**Target mean nearest-neighbour distance within a group of crystals of space group P2_1/c**

Target: a mean nearest-neighbour distance of 1.9373 Å, within 0.0300 Å. Candidates: 15 crystals of space group P2_1/c. Each is calculated in turn with MACE-MPA-0 in MACE. The table lists the mean atomic mass of all candidates, known beforehand.

| candidate | mean atomic mass (u) |
|---|---|
| La2ScAlO6 | 44.58 |
| YNbO4 | 40.97 |
| BaSc2ZrO6 | 41.45 |
| TaSN | 75.67 |
| Ca2Bi2O5 | 64.23 |
| CaMgO4 | 21.40 |
| Sr2TaBiO6 | 66.12 |
| IrRuO4 | 59.55 |
| TiGeO4 | 30.75 |
| ScNbO4 | 33.64 |
| TiSnPb2O6 | 67.70 |
| NaLa2TaO6 | 57.78 |
| PdBi | 157.70 |
| BaZrAl2O6 | 37.85 |
| HfSe2 | 112.14 |

Among crystals of space group P2_1/c, those with a higher mean atomic mass mostly have a larger mean nearest-neighbour distance. The search uses this. The first candidate is HfSe2. Its mean nearest-neighbour distance is 2.6649 Å. That is too high. So the next candidate has a lower mean atomic mass: CaMgO4, with 21.40 u. It gives 1.7413 Å. By a straight line through the two latest results, the target lies near a mean atomic mass of 40.66 u. YNbO4 is closest among the rest, at 40.97 u, and gives 2.0381 Å. The last two results, joined by a straight line, point to a mean atomic mass of about 34.32 u. ScNbO4, at 33.64 u, is the closest left. It gives 2.0210 Å. Above the target. A lower mean atomic mass is needed, so TiGeO4 comes next, with 30.75 u. Its result is 1.9179 Å. This is the crystal searched for. The search ends.